## Finding the pressure that gives ZrCl4 (P2/c) a target band gap

The question is which pressure brings the band gap of ZrCl4 (P2/c) to 3.578 eV within 0.030 eV. I calculate this with r2SCAN+D3(BJ) in VASP 6.6.1. The available settings are 0, 2, 4 and 8 GPa, and I have no runs between them.

I start at 0 GPa, which gives 3.965 eV. At the extreme setting used first, the computed value is too high. The remaining settings lie on a single side, and 2 GPa is taken next. It gives 3.722 eV. Drawing a straight line through the last two results, I expect the target at about 3.2 GPa. At 4 GPa, the nearest setting, I get 3.558 eV. With this, the search is done. The result is within the tolerance, and it took three runs.